The aim was to find the biaxial strain in the (001) plane at which the density of SiC3 (P-4m2) reached 3.130 g/cm³ within 0.010 g/cm³. This was determined from PBEsol calculations in VASP. The grid of settings comprised 0, +1.5, +3 and +4.5 % only.

The search began at 0 %, where the value was 3.350 g/cm³.
The result was too high. It is known that stretching a crystal usually lowers its density. The search therefore moved to +3 %, and this run gave 3.198 g/cm³.
A linear estimate from the last two runs placed the target near +4.3 %, so the next run was made at +4.5 %, the closest available setting. It gave 3.128 g/cm³.
With this result inside the tolerance, the search ended.

The table below lists the complete set of runs, ordered as they were carried out.

```
strain (%)  density (g/cm³)
0                     3.350
3                     3.198
4.5                   3.128
```